This search looks for the strain along [110] under uniaxial stress at which ZnSe (zinc blende) reaches a uniaxial stress of 1.745 GPa, within 0.200 GPa. I ran the calculations with PBE in GPAW. Calculations can be carried out at -2.4, -1.2, +1.2 and +2.4 % and at no other setting.

I started at -2.4 % and obtained -1.868 GPa.

So far the result is too low. It is known that more stretching needs more tensile stress. On that basis I continued with +1.2 %, which gave 0.877 GPa.

The linear estimate from the two latest runs is +2.3 %. Taking the nearest setting, +2.4 %, I obtained 1.710 GPa.

The result lies within the tolerance of the target, so no further runs are needed.